This search sought the share of Ge replaced by Si giving Ge (diamond) a volume per atom of 20.863 Å³, within 0.200 Å³. All runs used PBEsol with GPAW. Runs were possible only at 0, 37.5, 50, 87.5 and 100 %.

The first run, at 100 %, gave 20.128 Å³. The search opened at an extreme setting. The value there was under the target, so the next run moved inward to 50 %, which yielded 21.457 Å³. A straight line through the two latest runs gave about 72 % for the target, so the next run was at 87.5 %, the closest available. It gave 20.441 Å³. No setting met the tolerance. The target of 20.863 Å³ lay between the results for 50 % and 87.5 %, two neighbouring settings, but neither result came within the tolerance. The closest was 87.5 %, at 20.441 Å³. A linear interpolation between the two results reached the target at about 72 %.